The question addressed by these PBE+D3(BJ) calculations in GPAW 26.7.0 is at which pressure the volume per atom of ZrGe2SnSe8 (Pmm2) equals 20.7 Å³, within a tolerance of 0.2 Å³. Runs can be performed at 0, 2, 4 and 8 GPa, and at no settings in between.

The search begins at 0 GPa, with a result of 23.9 Å³. At this point the result is too high. It is known that pressure lowers the volume per atom. This points the search toward 2 GPa, where the value is 22.7 Å³. A linear estimate from the last two results places the target near 5.3 GPa, so the next run is at 4 GPa, the closest available setting. It yields 21.9 Å³. From the last two runs, a linear estimate puts the target at about 7.0 GPa. The closest setting available is 8 GPa, and there the result is 20.7 Å³. This meets the target of 20.7 Å³ within the tolerance, so the search stops after four runs.